Which of 13 films that contain titanium has a density of states near the Fermi level of 0.575 states/eV per atom, within 0.030 states/eV per atom? We calculated the density of states near the Fermi level with PBEsol in GPAW 26.7.0, one candidate at a time.

The candidates and their mean nearest-neighbour distance, taken from earlier calculations, are given below.

| candidate | crystal structure | film | mean nearest-neighbour distance (Å) |
|---|---|---|---|
| Ti3Al2(0001) | – | 12 Å, Al at the surface | 2.827 |
| TiTa3Nb2(100) | – | 10 Å, Ti at the surface | 2.758 |
| Zr2TiN3(001) | Immm | 4.7 Å | 2.144 |
| TiNbO4(010) | Cmmm | 10.1 Å | 1.930 |
| TiVSi4(010) | Amm2 | 6.9 Å | 2.446 |
| Ti2Pd3(001) | Cmcm | 9.1 Å | 2.572 |
| ZrTiSi2(010) | P2_1/m | 7.4 Å | 2.495 |
| TiIrO4(010) | Cmmm | 12.9 Å | 1.936 |
| TiTaSi2Ge2(100) | C2 | 4.3 Å | 2.546 |
| Ti2N(001) | rutile | 4.5 Å | 1.955 |
| Ti2CO(10-10) | R-3m | 3.5 Å | 1.976 |
| TiMo(010) | Cmmm | 13.9 Å | 2.644 |
| ZrTi(100) | – | 8 Å, Ti at the surface | 2.842 |

Among films that contain titanium, a larger mean nearest-neighbour distance mostly goes with a higher density of states near the Fermi level, according to earlier results. This trend guided the search.

Ti2CO(10-10) was calculated first. It gives 0.641 states/eV per atom. To lower the result, we chose TiNbO4(010), whose mean nearest-neighbour distance is smaller (1.930 Å). This gives 0.569 states/eV per atom. TiNbO4(010) meets the target with 0.569 states/eV per atom, after two runs.